Matching a required minimum direct gap across crystals that contain sulfur

The aim was to find, among 15 crystals that contain sulfur, a crystal whose minimum direct gap equals 1.11 eV to within 0.10 eV. Each candidate was calculated in turn using LDA in FLEUR MaX-R8.1. The crystal structures used in these calculations had previously been relaxed with PBE. Below, the candidates are listed together with their previously known mean atomic mass.

| candidate | structure | mean atomic mass (u) |
|---|---|---|
| GaInCu2S4 | I-4 | 55.0 |
| BaS | rock salt | 84.7 |
| HgPbS2 | P3m1 | 118.0 |
| CdS | zinc blende | 72.2 |
| BiSbS3 | C2 | 85.4 |
| CdPbTeS | R3m | 119.8 |
| InS | Pnnm | 73.4 |
| Ca2SeS | P-6m2 | 47.8 |
| Pb2SeS | P4/mmm | 131.4 |
| NaLuS2 | R-3m | 65.5 |
| Pb5SeS4 | Immm | 124.3 |
| Be2TeS | P-4m2 | 44.4 |
| Tl3SbS3 | R3m | 118.7 |
| Pb8TeSeS6 | R-3m | 128.5 |
| CaS | rock salt | 36.1 |

In previous work on crystals that contain sulfur, crystals with a higher mean atomic mass were found for the most part to have a smaller minimum direct gap. This observation informed the order in which candidates were examined. For the first candidate, BaS, the calculation gave 2.17 eV. With the result above the target, the search moved to Pb5SeS4, whose mean atomic mass is higher at 124.3 u, and obtained 0.33 eV. Linear estimation from the two most recent results points to a mean atomic mass of about 107.5 u. Among the remaining crystals, HgPbS2, with 118.0 u, is closest and gave 0.63 eV. To raise the value, a candidate with a lower mean atomic mass was selected. BiSbS3, with 85.4 u, gave 1.49 eV. The search was therefore concluded without a match. The results, taken together with the guiding rule, place the mean atomic mass of the sought crystal between 85.4 u and 118.0 u, whereas no remaining candidate lies in that interval. Of the crystals examined, BiSbS3 came nearest, with 1.49 eV.